The band gap of Li2AlGaO4 (C2/m) is to be brought to 4.29 eV, within 0.04 eV, by adjusting the biaxial strain in the (010) plane. All runs use PBE in SIESTA. All calculations start from geometries previously relaxed with PBEsol. The admissible settings are limited to -3, -1.5, 0, +1.5 and +3 %.

At +1.5 %, the initial calculation yields 4.54 eV.

A second run is needed to find the direction, the first value being too high. It is made at +3 % and gives 4.29 eV. The value is sufficiently close to the target of 4.29 eV, and the search is complete after two runs.